## A crystal with a chosen maximum zone-centre phonon frequency without LO shift among crystals that contain tantalum

The task is to find which of 10 crystals that contain tantalum has a maximum zone-centre phonon frequency without LO shift of 417.23 cm⁻¹, within 20.00 cm⁻¹. The maximum zone-centre phonon frequency without LO shift is calculated for one candidate at a time, with vdW-DF-cx in SIESTA. Each candidate already has a calculated mean nearest-neighbour distance. The values are as follows.

| candidate | structure | mean nearest-neighbour distance (Å) |
|---|---|---|
| HfTa3C4 | Pm-3m | 2.24 |
| TaNbC2 | R-3m | 2.22 |
| TaMo | CsCl type | 2.78 |
| LiTaO3 | R-3 | 1.96 |
| NaTaS3 | R3c | 2.40 |
| HfTaC2 | R-3m | 2.25 |
| TaAgS3 | R3c | 2.36 |
| Ta2VP3 | P-6 | 2.41 |
| ZrTa2 | cubic Laves | 2.92 |
| TaSbO5 | Pmma | 1.95 |

Earlier results cover crystals that contain tantalum. In them, a lower maximum zone-centre phonon frequency without LO shift usually accompanies a larger mean nearest-neighbour distance. That trend guides which candidate comes next.

A first calculation for LiTaO3 gives 777.43 cm⁻¹.

Too high. The next pick is Ta2VP3, whose mean nearest-neighbour distance is larger, at 2.41 Å. The result is 424.45 cm⁻¹.

It matches the target of 417.23 cm⁻¹. The search stops after two runs.